Selecting a crystal with a prescribed elastic constant C12 from crystals that contain aluminium

Which of 11 crystals that contain aluminium has an elastic constant C12 of 133.1 GPa, within 5.0 GPa? The elastic constant C12 is calculated with SevenNet-0 in SevenNet for one candidate at a time.

The formation energy of the candidates, as obtained in earlier calculations, is summarised in the following table.

```
candidate,formation energy (eV/atom)
Al2Mo (I4/mmm),-0.3507
BaTiAl2O6 (P4/mmm),-2.5569
AlGaInP3 (P3m1),-0.4063
Al5CoNi3Cu (P4mm),-0.5830
AlPtMo6 (Pm-3),-0.2650
ScAlB2N4 (P3m1),-0.9107
TaAlCoIr (P4mm),-0.6354
Al2CoCu (P4/mmm),-0.4390
Al8Co (I4/mmm),-0.1026
ErMn2AlAs (I4mm),-0.4918
TiAl8Co4 (I4/mmm),-0.5376
```

Within crystals that contain aluminium, earlier results link a higher formation energy to a smaller value of elastic constant C12 in most cases. The candidates are chosen accordingly. For ErMn2AlAs, the first candidate, the calculation gives 89.7 GPa. This result is too low, so the next candidate has a lower formation energy: ScAlB2N4, with -0.9107 eV/atom. It gives 173.1 GPa. From a linear estimate, the target corresponds to a formation energy of about -0.7098 eV/atom. The search continues with TaAlCoIr, whose formation energy of -0.6354 eV/atom is nearest, and obtains 268.4 GPa. The calculation for TaAlCoIr did not bring the result closer to the target, which shows that factors other than the formation energy play a part. The search goes on. Because the result is too high, TiAl8Co4 is calculated next. Its formation energy of -0.5376 eV/atom is higher, and it yields 99.7 GPa. To raise the value, the next candidate is Al5CoNi3Cu, with a lower formation energy of -0.5830 eV/atom. Its result is 134.7 GPa. This crystal matches the target 133.1 GPa, so the search stops here after five runs.